**Screening of crystals of space group P6_3/mmc that contain oxygen for a target band gap**

The search concerns which of 10 crystals of space group P6_3/mmc that contain oxygen has a band gap of 1.798 eV to within 0.100 eV. Candidates are evaluated one by one using LDA in FLEUR. Prior to these calculations, all structures were relaxed with PBE.

The candidates are listed below together with their known mean atomic masses.

| candidate | mean atomic mass (u) |
|---|---|
| GaCuO2 | 41 |
| In2Cd2O5 | 59 |
| YScO3 | 36 |
| GaInO2 | 54 |
| Mg2In2O5 | 40 |
| MgO | 20 |
| Zn2In2O5 | 49 |
| ScInO3 | 42 |
| GaAgO2 | 52 |
| LiGaO2 | 27 |

Earlier results for crystals of space group P6_3/mmc that contain oxygen show that a higher mean atomic mass mostly goes with a smaller band gap, and this trend is used to guide the choice of candidates.

A value of 0.638 eV is obtained for Zn2In2O5, the first candidate. As the result is too low, YScO3 is calculated next, its mean atomic mass of 36 u being lower. It yields 3.088 eV. Linear estimation based on the last two results indicates a mean atomic mass of roughly 43 u. The candidate nearest to this, ScInO3 at 42 u, results in 1.849 eV. This result is within the tolerance, so this crystal was identified as the one sought.